# Oxygen-doped crystals with a specified substitution energy

Among 12 oxygen-doped crystals, a crystal is sought whose substitution energy is -0.591 eV ± 0.100 eV. Candidates are calculated one by one with r2SCAN in VASP. The table lists the change in volume per atom of each candidate as obtained in earlier calculations.

```
candidate  crystal structure                     defect  change in volume (%)
Ti6AlSiC4              P-6m2  O-doped, cell of 48 atoms                 -0.48
Hf4BC3                 Pm-3m  O-doped, cell of 32 atoms                 -1.02
Ta2C               CdI2 type  O-doped, cell of 27 atoms                 -0.29
InAlN2                   R3m  O-doped, cell of 28 atoms                  0.35
Ti4CN3                  R-3m  O-doped, cell of 32 atoms                 -0.24
TiTaCN                   R3m  O-doped, cell of 28 atoms                  0.08
Ge3N4                   P31c  O-doped, cell of 28 atoms                  1.85
Ti2CN                   R-3m  O-doped, cell of 28 atoms                  0.31
ZrHfTiN3                Imm2  O-doped, cell of 30 atoms                  0.22
TaNb3P4                   C2  O-doped, cell of 32 atoms                 -1.76
W3MoN4                 P-6m2  O-doped, cell of 24 atoms                  0.96
ScInN2                  P2/m  O-doped, cell of 24 atoms                  0.40
```

Rule from earlier results, limited to oxygen-doped crystals: a larger change in volume per atom mostly goes with a higher substitution energy. This rule guides the choice.

O-doped Ti2CN is calculated first. Its substitution energy is -1.931 eV.

Since the value lies below the target, O-doped W3MoN4 is chosen for its larger change in volume per atom of 0.96 %. It yields -0.354 eV.

The value is above the target, which calls for a smaller change in volume per atom. O-doped ScInN2, at 0.40 %, gives -1.914 eV.

Search for -0.591 eV: closed without a match. The change in volume per atom sought lies between 0.40 % and 0.96 %, as inferred from the results so far and from the search rule. No remaining candidate lies in that interval. Best result: -0.354 eV, for O-doped W3MoN4.